The task: among 9 crystals that contain yttrium, find one with a density of 6.3 g/cm³, within 0.1 g/cm³. Each candidate takes a PBE calculation in VASP, run one after another. For guidance we use the mean atomic mass, which is known for all candidates:

| candidate | structure | mean atomic mass (u) |
|---|---|---|
| Y3Si2F | P-6m2 | 57.0 |
| Y2C5 | F-43m | 34.0 |
| Y3Si2F | P6mm | 57.0 |
| YTaSe3 | cubic perovskite | 101.4 |
| LuYAs2 | P4/mmm | 103.4 |
| Rb3YP2 | Ibam | 67.9 |
| YNb2O5 | P6/mmm | 44.3 |
| PrYSe3 | Cmmm | 93.3 |
| Ba5Y3 | P6/mmm | 119.2 |

For crystals that contain yttrium, earlier results suggest that the density is mostly higher when the mean atomic mass is higher. We let this guide the search. The calculation for Y3Si2F (P6mm), the first candidate, gives 3.3 g/cm³. The result is below the target, so we move to a higher mean atomic mass. The crystal LuYAs2, at 103.4 u, gives 7.2 g/cm³. Draw a straight line through the last two results: it reaches the target at a mean atomic mass of about 92.7 u. Among those left, PrYSe3 with 93.3 u is nearest. Its result is 4.9 g/cm³. From the last two results, a linear estimate gives a mean atomic mass of about 99.4 u. We take YTaSe3, the nearest remaining crystal at 101.4 u, and get 6.7 g/cm³. After four runs, we stop. The results and the search rule point to a mean atomic mass between 93.3 u and 101.4 u for the wanted crystal. No candidate left untried has a value there. The nearest we found was 6.7 g/cm³, for YTaSe3.